# Determination of the pressure at which CuPt (R-3m) attains a given Drude plasma energy

At what pressure does the Drude plasma energy of CuPt (R-3m) come to 7.41 eV? A result within 0.02 eV is accepted, and each run is made with r2SCAN in the unnamed code. It is assumed that runs are possible at 0, 5, 10, 15 and 20 GPa and at no other settings.

A first run is made at 0 GPa, and a value of 7.19 eV is obtained.

The first run was made at the extreme setting, and the value obtained is too low. Only settings on one side remain, so 10 GPa is taken next. It gives 7.40 eV.

This is within the tolerance, and the search is ended.